Selecting from crystals of space group P3m1 that contain sulfur by maximum atomic spin moment

Which of 9 crystals of space group P3m1 that contain sulfur has a maximum atomic spin moment within 0.1 μB of 3.7 μB? Candidates are calculated one by one with PBEsol in VASP.

The table lists the density of states near the Fermi level of each candidate, taken from earlier calculations.

| candidate | DOS within 0.2 eV of the Fermi level (states/eV per atom) |
|---|---|
| MnMoSeS | 0.8 |
| Mn2CuSe2S | 0.4 |
| Cr2SeS | 0.6 |
| MnWSeS | 0.7 |
| ZrHfVS6 | 0.6 |
| Mn2PdSe2S | 0.3 |
| ZnCoSO | 0.7 |
| MnCrSeS | 0.5 |
| Mn3HgTe3S | 0.4 |

The candidates are crystals of space group P3m1 that contain sulfur. For such crystals of space group P3m1 that contain sulfur, earlier results link a higher density of states near the Fermi level with a smaller maximum atomic spin moment in most cases. The choice relies on this link.

The first calculation, for MnWSeS, yields a maximum atomic spin moment of 3.2 μB. To bring the value up, Cr2SeS is calculated next, with a lower density of states near the Fermi level of 0.6 states/eV per atom. It yields 3.6 μB. This crystal is the one that was looked for, and the search ends here.